Mean nearest-neighbour distance across a set of crystals that contain arsenic

Which of 13 crystals that contain arsenic has a mean nearest-neighbour distance of 2.64 Å, within 0.03 Å? The mean nearest-neighbour distance is calculated with revPBE in SIESTA, one candidate at a time. Each candidate's mean atomic mass is known beforehand and is given here.

```
candidate	mean atomic mass (u)
Ga2AsP (P3m1)	61.3
NiAs (zinc blende)	66.8
MgSnAs2 (P3m1)	73.2
MnAs2O6 (P-31m)	33.4
NiAs (rock salt)	66.8
Al2AsP (P3m1)	40.0
GaIn2As2N (Imm2)	77.2
Zn2PbAs (Pm)	103.2
CsCd4As3 (P4/mmm)	100.9
Al3Ga2As3P2 (R3m)	50.7
In2AsP (P3m1)	83.9
Al3As2N (Imm2)	40.8
GaInSbAs (R3m)	95.3
```

The choice is guided by earlier results for crystals that contain arsenic, in which a higher mean atomic mass mostly coincides with a larger mean nearest-neighbour distance.

The first candidate is GaInSbAs, with a mean nearest-neighbour distance of 2.70 Å. This is too high, so a crystal with a lower mean atomic mass is next: In2AsP, with a mean atomic mass of 83.9 u. It gives 2.64 Å. With a result inside the tolerance, this is the crystal sought, found after two runs.